For MgSn5O6 (Cm), the volume per atom should come to 14.52 Å³, within 0.20 Å³, and the task is to find the pressure that does this. Calculations are made with r2SCAN+D3(BJ) in VASP. The calculations can be set up at 0, 5, 10 and 20 GPa, and at no other settings.

The first run, at 0 GPa, gives 16.98 Å³.

The value so far is too high. Since pressure lowers the volume per atom, the next run moves to 10 GPa, which gives 14.44 Å³.

The target is reached at 10 GPa, where the value is 14.44 Å³. In total, two runs were made.